To find a crystal with a band gap of 1.792 eV (tolerance 0.100 eV) among 14 crystals that contain nitrogen, we calculated candidates individually with HSE06 in VASP 6.6.1. The crystal structures used here had previously been relaxed with r2SCAN.

The mean atomic mass of each candidate is already known and listed below.

```
candidate       structure  mean atomic mass (u)
Mg2AuN                R3m                  64.9
YScIn2N4             P2/m                  52.4
GaInAsN            Pmc2_1                  68.4
CaMg2N2             P-3m1                  23.3
ZrHf2N2               R3m                  95.2
GaN              wurtzite                  41.9
ScAl2N3              Immm                  23.5
Y2Sc4AlIn3N10          C2                  43.5
Al4In2P5N              Cm                  42.2
LaGeNO2        I2_12_12_1                  51.5
Sn2PN3               P2_1                  51.7
Al3GaIn2N6           P3m1                  38.7
Ti2N2O             I4/mmm                  27.9
InAlN2               P3m1                  42.5
```

Guided by earlier results for crystals that contain nitrogen, candidates were chosen on the basis that a higher mean atomic mass mostly goes with a smaller band gap among them.

Starting with CaMg2N2, we obtain a band gap of 3.280 eV. Next, LaGeNO2 was chosen for its higher mean atomic mass of 51.5 u, since the previous value was too high. It yields 1.107 eV. Following the linear estimate of about 42.6 u for the mean atomic mass, the next candidate was InAlN2 (42.5 u), which yields 1.723 eV. Accordingly, this is the crystal being sought, found after three runs.